The question is which of 13 crystals of three elements has a formation energy of -2.09 eV/atom, within 0.08 eV/atom. I calculate the formation energy with PBEsol in VASP, one candidate at a time. Known values of the mean atomic mass for all candidates:

```
candidate  structure  mean atomic mass (u)
Ni2RuGe      Heusler                 72.77
Bi3As5Te6         Pm                126.22
Ag2HgBi        F-43m                156.33
NaSrSb         P-62m                 77.46
Ta5Sb2As2       C2/m                144.23
Sc3In5N8         P-4                 51.31
Si6SnPb          R3m                 61.80
AgAuPt2         Pmm2                173.75
LiGaO2          R-3m                 27.17
Ba2PCl          R-3m                 85.27
In3Cu5O4        C2/m                 60.52
RbFe2O6        Fd-3m                 32.57
Ta2WMo          Immm                160.42
```

My choice follows a trend from earlier results for crystals of three elements: a higher mean atomic mass mostly means a higher formation energy. I began with Bi3As5Te6. Its formation energy comes out as -0.03 eV/atom. Since the result is above the target, I picked a crystal with a lower mean atomic mass: LiGaO2, at 27.17 u. It gives -2.08 eV/atom. That matches the target of -2.09 eV/atom, and the search ends after two runs.